PBE calculations with VASP 6.6.1 locate the biaxial strain in the (10-10) plane giving BaCeO2F2 (R3m) a volume per atom of 16.87 Å³ (tolerance 0.01 Å³). The accessible settings are restricted to -1, -0.5, 0, +0.5 and +1 %.

The first run, at 0 %, gives 16.93 Å³. The result so far is too high. Given that stretching a crystal usually gives it more volume, -0.5 % is run next and yields 16.87 Å³. With this result within tolerance, the search for 16.87 Å³ ends.